**Ionisation energy as the selection criterion among films that contain chlorine**

Which of 17 films that contain chlorine has an ionisation energy of 2.88 eV, within 0.20 eV? To answer this, PBEsol calculations in Quantum ESPRESSO were run for one candidate at a time. The table below records the band gap of each candidate, taken from earlier calculations.

```
candidate	crystal structure	film	band gap (eV)
Rb4HCl3(110)	P4/mmm	9.7 Å	2.9
Ca3Mg2Cl10(001)	–	10 Å, Mg at the surface	4.9
ZnCdNCl(11-20)	R3m	6.9 Å	1.1
Sr2CN2Cl2(100)	C2/m	14.3 Å	3.5
MnZnCl2F2(100)	Cmmm	6.8 Å	1.2
BiSeCl(001)	Pnma	7.5 Å	1.8
CsCrCl3(100)	C2/m	12.4 Å	0.2
Na3YCl6(11-20)	R-3	7.0 Å	4.7
Na5BrCl4(11-20)	R-3m	8.0 Å	4.1
Cu2BrCl(010)	Pmc2_1	19.9 Å	0.8
PbCl2(010)	Pnma	9.0 Å	3.5
Bi4PClO4(010)	C2/m	7.7 Å	1.0
Ba2TlPCl2(11-20)	P-6m2	8.9 Å	0.5
LiCl(001)	rock salt	10.2 Å	5.9
RbK2Cl3(110)	I4/mmm	9.5 Å	4.9
Ge4Cl(111)	–	13 Å, H-capped, Cl at the surface	0.2
CsCl(001)	rock salt	3.4 Å	4.5
```

Earlier data on films that contain chlorine linked a larger band gap with a higher ionisation energy in most cases. This relation, limited to films that contain chlorine, directed the search.

Candidate 1, CsCl(001), gave an ionisation energy of 5.70 eV. The result lay above the target. The next candidate, Ba2TlPCl2(11-20), had a smaller band gap (0.5 eV) and gave 2.88 eV. This crystal met the target, so the search stopped here.